Which biaxial strain in the (0001) plane brings the density of Li2NbBiO6 (R-3) to 5.895 g/cm³, within 0.006 g/cm³, can be answered with PBE calculations in Quantum ESPRESSO 7.5, and that is what was done here. Runs are only possible at -1, -0.5, 0, +0.5 and +1 %, so the answer has to come from one of those settings.

The search begins at 0 %, which gives 5.907 g/cm³.
Because stretching a crystal usually lowers its density, a result that is too high points toward +1 %. Running that setting gives 5.843 g/cm³.
The target lies between the results at 0 % and +1 %, so the next run is at +0.5 %, in between, and it gives 5.875 g/cm³.
No available setting hits the target. The neighbouring settings 0 % and +0.5 % bracket 5.895 g/cm³, yet both miss it by more than the tolerance, with 0 % coming closest at 5.907 g/cm³. Interpolating linearly between them puts the target at roughly +0.19 %.